To find which of 9 crystals that contain carbon reaches a maximum instantaneous d-shell moment of 1.682 μB to within 0.010 μB, candidates were calculated in turn using PBEsol+DMFT as implemented in w2dynamics. The crystal structures used in these calculations had previously been relaxed with r2SCAN. The calculations assume a paramagnet at 600 K.

The table below lists the candidates together with their maximum lasting d-shell moment, taken from earlier calculations.

```
candidate	structure	max. lasting moment of a d shell (μB)
ZrNbC2	R-3m	0.05
TiTaNb2C2	P3m1	0.10
ZrTi2C	Cmmm	0.15
TiWSi2C4	P3m1	0.09
ZrTiCN	R3m	0.04
MoSiC2	R3m	0.17
HfV2SiC4	P3m1	0.31
Nb6CN2	P-31m	0.05
TaVC2	R-3m	0.17
```

The choice was guided by earlier results for crystals that contain carbon, in which a larger maximum lasting d-shell moment usually accompanied a larger maximum instantaneous d-shell moment.

1. The search begins with TiWSi2C4, which gives 1.477 μB.
2. As the value is below the target, HfV2SiC4 is chosen next for its larger maximum lasting d-shell moment of 0.31 μB, and it gives 1.732 μB.
3. Since the value exceeds the target, the next candidate is MoSiC2, whose maximum lasting d-shell moment is smaller at 0.17 μB. Its result is 1.750 μB.
4. The value for MoSiC2 departs from the expected trend, and the maximum lasting d-shell moment is therefore not all that counts. Since the value exceeds the target, the next candidate is TiTaNb2C2, whose maximum lasting d-shell moment is smaller at 0.10 μB. Its result is 1.682 μB.

Its result meets the target of 1.682 μB within the tolerance, which identifies it as the crystal sought.